For ScNbO4 (Cmmm), where does the minimum direct gap hit 2.249 eV, to within 0.005 eV, as we vary the strain along [100] under uniaxial stress? We find out with PBEsol in VASP. We're limited here, because the only settings available for a run are -1.6, -0.8, 0, +0.8 and +1.6 %.

Our opening run at 0 % yields 2.226 eV. That's below the target. Since one run can't tell us the direction, we add a run at -1.6 %, which gives 2.277 eV.

The linear estimate from the last two runs is about -0.72 %. We take -0.8 %, as close as we can get, which gives 2.252 eV. That result is within the tolerance, and the search ends.

Putting it all in one place, the table shows the runs from above in the same order as they were carried out.

| strain (%) | minimum direct gap (eV) |
|---|---|
| 0 | 2.226 |
| -1.6 | 2.277 |
| -0.8 | 2.252 |